So here's the problem: for AlN (zinc blende), what share of Al replaced by In gives a mean nearest-neighbour distance of 1.8896 Å, to within 0.0100 Å? We'll work it out with r2SCAN+D4 calculations in the unnamed code. The set of possible runs is limited to 0, 25, 50, 75 and 100 %.

The first run, at 25 %, gives 1.9329 Å. That's over the target, and a single run doesn't show the direction. So we try 0 %, and that gives 1.8872 Å. Since this is within the tolerance of the target value, there is no need for another run. Interpolating between the runs, we'd hit exactly 1.8896 Å at about 1.3 %.